### Finding a match in maximum zone-centre phonon frequency without LO shift among crystals of the NiAs type

Here's a search through 9 crystals of the NiAs type for a maximum zone-centre phonon frequency without LO shift of 103.1 cm⁻¹ (tolerance 2.0 cm⁻¹). Each maximum zone-centre phonon frequency without LO shift is a PBE calculation in GPAW, done one candidate at a time. The table lists the mean atomic mass of each candidate, which was known beforehand:

```
candidate  mean atomic mass (u)
FeTe                         92
PtBi                        202
PbTe                        167
GaSn                         94
MnSe                         67
FeSe                         67
ZrN                          53
GaTe                         99
PdSb                        114
```

Earlier results for crystals of the NiAs type show that a higher mean atomic mass mostly goes with a lower maximum zone-centre phonon frequency without LO shift, so that's a useful guide for picking the next candidate.

1. The first calculation is for GaTe. It gives 184.3 cm⁻¹.
2. That's too high, so next is a crystal with a higher mean atomic mass: PbTe, at 167 u. It gives 102.9 cm⁻¹.

It's within the tolerance, so this is the one. Total: two runs.